# The isotropic strain that brings Rh (fcc) to the wanted volume per atom

You want to know what isotropic strain brings the volume per atom of Rh (fcc) to 12.56 Å³, give or take 0.06 Å³. I find out with r2SCAN in the unnamed plane-wave code. I can run the calculations at -3, -2.5, -2, -1.5, -1, -0.5 and 0 % and at no other settings.

Starting at 0 %, I get a value of 13.73 Å³. At this point the result is too high, and a stretched lattice has more volume per atom. That points to -1.5 %, and the run there gives 13.13 Å³.

From the last two runs, a linear estimate gives about -2.93 %. The nearest available setting is -3 %, and there I get 12.54 Å³. That is within the tolerance, and the search stops here.